The aim is to find the strain along [001] under uniaxial stress at which Pt2MoSi3 (Pmc2_1) has a density of 10.64 g/cm³ to within 0.01 g/cm³. Each run is a PET-OMat-S calculation in UPET. Only -2.25, -1.5, -0.75 and 0 % can be used as settings for the runs.

A first calculation at 0 % returns 10.53 g/cm³. The current value is too low. It is known that stretching a crystal usually lowers its density. Accordingly, -0.75 % comes next and yields 10.56 g/cm³.

By a linear estimate, the target lies at about -2.75 %. The next run uses -2.25 %, the nearest available, and gives 10.64 g/cm³. This meets the target within the tolerance, which ends the search.